The search concerned 14 crystals of space group Cmmm that contain nickel. A longitudinal speed of sound of 6.369 km/s, with a tolerance of 0.100 km/s, was to be found, and the candidates were calculated one at a time at the MACE-MPA-0 level with MACE 0.3.16. Values of volume per atom from earlier calculations are collected below for all candidates.

| candidate | volume per atom (Å³) |
|---|---|
| CeNi4Pb | 16.23 |
| LiZr2InNi | 18.66 |
| Ni3Ag | 12.64 |
| YCoNi4 | 13.73 |
| Al5CoNi4 | 11.93 |
| MnNi5 | 11.26 |
| Ba3Ni | 50.09 |
| GdCo4Ni | 13.91 |
| YCo4Ni | 13.86 |
| ScNi4Pt | 13.85 |
| FeNi2Pt | 12.65 |
| MnNi2Pt | 12.98 |
| Fe2NiPt | 12.91 |
| Mn3Co2NiSi6 | 13.22 |

Earlier results for crystals of space group Cmmm that contain nickel show that those with a larger volume per atom mostly have a lower longitudinal speed of sound. This is used to guide the choice of candidates.

Ba3Ni was calculated first, yielding a longitudinal speed of sound of 2.200 km/s. Since the last result was too low, a candidate with a smaller volume per atom was taken. For CeNi4Pb (16.23 Å³), 4.001 km/s was obtained. A result below the target was obtained, so Al5CoNi4 was selected, having a smaller volume per atom of 11.93 Å³. The calculation gave 6.801 km/s. A linear estimate from the last two results placed the target at a volume per atom of about 12.59 Å³. The nearest candidate left was Ni3Ag (12.64 Å³), which gave 5.172 km/s. The search was stopped after four runs. As follows from the results collected and the rule applied, the wanted crystal should have a volume per atom between 11.93 Å³ and 12.64 Å³. No candidate in this interval remains to be tried. Of the values obtained, 6.801 km/s for Al5CoNi4 came closest to 6.369 km/s.